The question is which of 11 crystals of four elements reaches a longitudinal speed of sound of 5.63 km/s, with a tolerance of 0.20 km/s. PET-MAD-S 1.6 calculations in UPET 0.3.1 test one candidate at a time.

The table lists the volume per atom for each candidate, taken from earlier calculations.

| candidate | volume per atom (Å³) |
|---|---|
| Nb2Mo2CN3 (P3m1) | 10.57 |
| Zr2Hf2SeS7 (Cm) | 23.87 |
| In2BSb2As (Pm) | 26.53 |
| Al3GaB2N6 (P31m) | 8.90 |
| K2YTe2F (Cmmm) | 31.23 |
| CaScAgN2 (R3m) | 14.91 |
| Al6InAs6P (Imm2) | 23.28 |
| Ca2Li2AsP (Pmm2) | 20.59 |
| CaAlGaSe4 (I-4) | 26.91 |
| Al4GaP4N (Imm2) | 18.24 |
| Zn2Cd3TeSe4 (Cm) | 27.40 |

The choice rests on earlier results for crystals of four elements, in which a larger volume per atom mostly comes with a lower longitudinal speed of sound.

First up is Zr2Hf2SeS7, with a result of 4.13 km/s. That lies below the target. Choosing a smaller volume per atom leads to Ca2Li2AsP, at 20.59 Å³, which gives 5.71 km/s. This crystal meets the target within the tolerance, which ends the search.